The question addressed here is which of 13 crystals that contain sodium reaches a density of 3.621 g/cm³, allowing a deviation of 0.100 g/cm³. Candidates were calculated singly with PET-OMAD-S in UPET. Each candidate is listed below together with its known mean atomic mass.

```
candidate           mean atomic mass (u)
Na2BeSnSe4 (I-42m)                    61
NaCdP (P6_3mc)                        55
Na2WSnO6 (R-3)                        44
NaLiTe (P4/nmm)                       53
Na2Mg2SeC (Pmm2)                      31
NaGaSnS4 (I-4)                        49
NaAg2SbTe4 (I-42m)                   109
K2Na3Cl5 (I4/mmm)                     32
Na5Mg (P-62m)                         23
NaLiZn3Te4 (P-43m)                    82
Na8SeO3 (Pm-3m)                       26
NaMgVO4 (Cmcm)                        23
K5NaSe3 (P-62m)                       51
```

In earlier results for crystals that contain sodium, crystals with a higher mean atomic mass have mostly shown a higher density. This observation is used to choose among the candidates.

The value obtained for Na5Mg, the starting candidate, is 1.169 g/cm³. As the result falls short of the target, the search moves to a higher mean atomic mass. The next candidate, Na2BeSnSe4 (61 u), yields 3.903 g/cm³. Linear estimate from the last two results: a mean atomic mass of about 57 u. The closest remaining candidate is NaCdP, at 55 u. It gives 3.681 g/cm³. The result for NaCdP, 3.681 g/cm³, lies within the tolerance, which ends the search after three runs.